The mean nearest-neighbour distance of crystals of four elements: finding a suitable crystal

In this exercise, the mean nearest-neighbour distance of 14 crystals of four elements is calculated candidate by candidate with PBE in VASP, until one is found at 2.0537 Å within 0.0200 Å. The mean atomic mass of each candidate is already known and is listed below.

<table>
<tr><th>candidate</th><th>structure</th><th>mean atomic mass (u)</th></tr>
<tr><td>LaNi2SiPb</td><td>I4mm</td><td>98</td></tr>
<tr><td>TiSnAs2Se2</td><td>Imm2</td><td>79</td></tr>
<tr><td>ScTaPb2S6</td><td>Fm-3m</td><td>83</td></tr>
<tr><td>ZnCu2GeSe4</td><td>I-42m</td><td>73</td></tr>
<tr><td>ZrNbCrN3</td><td>I4mm</td><td>46</td></tr>
<tr><td>Ca6SbAsN2</td><td>Fm-3m</td><td>47</td></tr>
<tr><td>VWMoSi6</td><td>Fmm2</td><td>55</td></tr>
<tr><td>TaNb2WMo</td><td>Amm2</td><td>129</td></tr>
<tr><td>HfTiCrN3</td><td>Imm2</td><td>53</td></tr>
<tr><td>Cu2HgSnSe4</td><td>I-4</td><td>95</td></tr>
<tr><td>CaZn2HgS4</td><td>P3m1</td><td>62</td></tr>
<tr><td>Y2Sc4AlN7</td><td>R3m</td><td>34</td></tr>
<tr><td>LaAgSO</td><td>I-4m2</td><td>74</td></tr>
<tr><td>Ca2ZrTiO6</td><td>C2/m</td><td>32</td></tr>
</table>

Earlier results for crystals of four elements show that those with a higher mean atomic mass mostly have a larger mean nearest-neighbour distance as well. This guides the choice of the next candidate.

The search starts at Cu2HgSnSe4, whose calculated mean nearest-neighbour distance is 2.4950 Å.

Too high a value calls for a lower mean atomic mass. The next candidate is ZrNbCrN3, at 46 u, and it yields 2.0896 Å.

Since the value is too high, the next candidate should have a lower mean atomic mass. We choose Y2Sc4AlN7 (34 u), which gives 2.2747 Å.

Contrary to the guide, the value for Y2Sc4AlN7 departs from the target. The mean atomic mass does not account for everything, and the search is continued. As the result is too high, we proceed to Ca2ZrTiO6, whose mean atomic mass of 32 u is lower. The calculation gives 2.0640 Å.

The value is within the tolerance of the target, and this crystal is the one sought.